At what strain along [001] under uniaxial stress does LiZnPO4 (I-4) reach a transverse strain of 0.8 %, to within 0.1 %? To find out, we run PET-OMat-S calculations in UPET at several settings. Only the following settings are available for runs: -2, -1, +1 and +2 %.

At +1 %, the first calculation comes out at −0.4 %.

Running −2 % next gives 0.9 %. This setting was chosen because the value was too low and a crystal that is stretched in one direction usually shrinks across it.

This is within the tolerance of the target, so the search stops here.